**Finding the biaxial strain in the (0001) plane that gives Y2AlNiO6 (R-3) a chosen volume per atom**

At which biaxial strain in the (0001) plane does the volume per atom of Y2AlNiO6 (R-3) come to 10.055 Å³, within 0.020 Å³? This is answered with PBEsol in VASP. Runs are available only at -2, -1, 0, +1 and +2 %.

The search starts at 0 %. This gives 10.192 Å³.

So far the value is too high. It is known that stretching a crystal usually gives it more volume. The search therefore moves to -1 %, which gives 10.069 Å³.

The target is met at -1 %, with 10.069 Å³. In total, two runs were made.